Screening films with (001) faces for a target electron affinity

The goal is to find, among 13 films with (001) faces, a crystal with an electron affinity of 1.139 eV. A deviation of 0.200 eV is accepted. The electron affinity of each candidate is computed separately with PBEsol in Quantum ESPRESSO. The band gap of each candidate is known from earlier calculations. The values are listed below.

| candidate | crystal structure | film | band gap (eV) |
|---|---|---|---|
| Mg3Zn2O5(001) | Immm | 22.5 Å | 1.39 |
| ZrNF(001) | P2_1/c | 5.3 Å | 1.42 |
| Na3PSeS3(001) | – | 14 Å, Se at the surface | 2.12 |
| LaGaO3(001) | Pnma | 11.0 Å | 2.55 |
| NaF(001) | rock salt | 13.9 Å | 5.75 |
| GeSnO4(001) | P2_1/c | 9.8 Å | 0.87 |
| HfSO(001) | P2_13 | 8.4 Å | 2.19 |
| LiAlO2(001) | P4_12_12 | 9.4 Å | 3.82 |
| Na2CdSnS4(001) | I-42m | 6.6 Å | 0.67 |
| RbAuTe(001) | Pmma | 21.6 Å | 0.83 |
| Hf2Ti3O10(001) | – | 7 Å, Hf at the surface | 2.06 |
| TaAlO4(001) | C2/m | 6.2 Å | 4.34 |
| Li2CO3(001) | C2/c | 8.4 Å | 5.06 |

Earlier results indicate a rule for films with (001) faces. Those with a larger band gap mostly show a smaller electron affinity. The search relies on this rule.

First, GeSnO4(001) is calculated. The result is 6.689 eV. This is too high. A crystal with a larger band gap is next: NaF(001), with 5.75 eV. It gives 1.069 eV. This matches the target of 1.139 eV within the tolerance. It is the crystal that was sought.